# Searching over pressure for a target density in PbBi2Te4 (I-4m2)

I looked for the pressure at which PbBi2Te4 (I-4m2) has a density of 7.38 g/cm³, allowing 0.06 g/cm³ either way, and used PBE in VASP for every run. Runs can be done at 0, 1.5, 3 and 6 GPa and at no other setting.

I began with a run at 0 GPa and got 7.24 g/cm³. The current value is too low. Pressure raises the density, so I chose 1.5 GPa as the next setting. It gave 7.54 g/cm³. This search ended without a match. 0 GPa and 1.5 GPa are next to each other among the available settings, and their results enclose 7.38 g/cm³, yet both fall outside the tolerance. I record 0 GPa as the closest, with 7.24 g/cm³. Interpolating linearly between them puts the target at about 0.7 GPa.